We look for a crystal among 12 crystals of space group R3m that contain palladium whose density of states near the Fermi level is 0.527 states/eV per atom, within 0.040 states/eV per atom. The density of states near the Fermi level is calculated with PBEsol, using VASP, for one candidate after the other. The volume per atom of each candidate is known from earlier calculations and is listed below.

\begin{tabular}{lr}
\hline
candidate & volume per atom (Å³) \\
\hline
SrZrPd2As2 & 21.43 \\
CoPdTeO & 15.63 \\
Ni2PdPt & 12.87 \\
CoPdSeO & 13.73 \\
Co2NiPd2 & 12.26 \\
Zn2AuPdGe2 & 17.79 \\
AgPdPt4Sn2 & 16.41 \\
LaCu4Pd & 15.55 \\
FeNi2Pd & 11.85 \\
CoNi2Pd & 11.62 \\
PdSnSb2 & 29.92 \\
V2NiPdSi2 & 14.54 \\
\hline
\end{tabular}

Earlier results for crystals of space group R3m that contain palladium show that those with a larger volume per atom mostly have a lower density of states near the Fermi level. We use this to guide the choice of the next candidate.

We begin with Zn2AuPdGe2. Its density of states near the Fermi level comes out as 0.337 states/eV per atom. That is too low. Moving to a smaller volume per atom, we take LaCu4Pd, whose volume per atom is 15.55 Å³. Its result is 0.510 states/eV per atom. The search ends here, as this crystal matches what we were looking for.